Task: find the strain along [010] under uniaxial stress at which the mean nearest-neighbour distance of Ta6Mo (C2/m) reaches 2.816 Å, within 0.001 Å. Calculations use EAM in LAMMPS. The available settings are limited to 0, +1, +2 and +3 %, and no runs are possible in between.

Run 1 at +3 %: 2.825 Å. Status: the value is too high. It is known that stretching a crystal usually moves its atoms apart. Setting +2 % lies on the side this indicates, and its result is 2.822 Å. The last two runs, joined by a straight line, point to roughly 0.0 %. Run at 0 %: 2.816 Å. This agrees with the target within tolerance, which ends the search.